Calculations with PBE+D3 in CP2K 2026.2, one candidate at a time, are used to find which of 13 crystals that contain phosphorus has a maximum zone-centre phonon frequency without LO shift of 283.1 cm⁻¹, allowing 10.0 cm⁻¹. Previous calculations supply the starting point here, namely the mean nearest-neighbour distance of each candidate:

```
candidate          mean nearest-neighbour distance (Å)
Al2AsP (P3m1)                                     2.40
GaBP2 (R3m)                                       2.07
LaP (rock salt)                                   3.01
Ga2AsP (R3m)                                      2.40
Bi4PIO4 (C2/m)                                    2.45
In2SbP (R3m)                                      2.65
Al2SbP (R3m)                                      2.45
SrPbPI (Pmm2)                                     2.89
Ba2Ag2BiP (P-6m2)                                 3.01
Bi4P (I4/mmm)                                     3.20
Zn4P2S (P4/mmm)                                   2.48
Al2GaP3 (P3m1)                                    2.37
GaInP2 (P3m1)                                     2.43
```

Past results for crystals that contain phosphorus suggest that a larger mean nearest-neighbour distance mostly comes with a lower maximum zone-centre phonon frequency without LO shift. The search leans on that tendency when picking candidates.

The calculation begins with Zn4P2S and returns 314.4 cm⁻¹.

Since the value is above the target, the search moves to a crystal with a larger mean nearest-neighbour distance, namely In2SbP (2.65 Å), which gives 289.4 cm⁻¹.

This is within the tolerance of the target value, so this crystal is the answer.